Pressure required for a target basal-plane product of resistivity and mean free path in LaC2 (I4/mmm)

The aim is the pressure at which LaC2 (I4/mmm) has a basal-plane product of resistivity and mean free path of 13.560 ×10⁻¹⁶ Ω m², within 0.050 ×10⁻¹⁶ Ω m². Runs with PBEsol in the unnamed code are used to find it. The available settings are limited to 0, 4, 8 and 12 GPa.

The first run, at 0 GPa, gives 13.958 ×10⁻¹⁶ Ω m². The starting setting lay at the limit of the range, and its value exceeded the target. All remaining candidates lay on one side of it. 4 GPa was tried next and gave 13.543 ×10⁻¹⁶ Ω m². The target of 13.560 ×10⁻¹⁶ Ω m² is met within the tolerance, and the search is complete.